# Finding a crystal with a specified minimum direct gap among crystals of three elements

We ask which of 11 crystals of three elements has a minimum direct gap of 2.28 eV, within 0.06 eV. We compute the minimum direct gap for one candidate at a time with SCAN in GPAW 26.7.0. For each candidate, the formation energy is known from previous calculations. These values are shown below.

| candidate | structure | formation energy (eV/atom) |
|---|---|---|
| InBN2 | P3m1 | 0.056 |
| Al2SbAs | P3m1 | -0.365 |
| Zn2TeSe | P3m1 | -0.601 |
| NaSrAs | half-Heusler | -0.997 |
| KNaSe | half-Heusler | -1.203 |
| Zn4SeS3 | P-43m | -0.925 |
| ZrPtGe | half-Heusler | -1.338 |
| GaBP2 | P3m1 | -0.168 |
| KPbCl3 | cubic perovskite | -1.607 |
| SrMg2As2 | P-3m1 | -1.115 |
| CsPbI3 | cubic perovskite | -1.260 |

Previous results on crystals of three elements indicate that the minimum direct gap is mostly smaller where the formation energy is higher. The search relies on this trend.

The search begins with GaBP2. Its minimum direct gap is 1.32 eV. Since the value is below the target, we try NaSrAs, with a lower formation energy of -0.997 eV/atom. This gives 1.92 eV. The last two results define a straight line. It meets the target at a formation energy of roughly -1.494 eV/atom. We take KPbCl3 (-1.607 eV/atom), the nearest candidate left, and obtain 2.26 eV. With this result inside the tolerance, the search identifies this crystal and stops.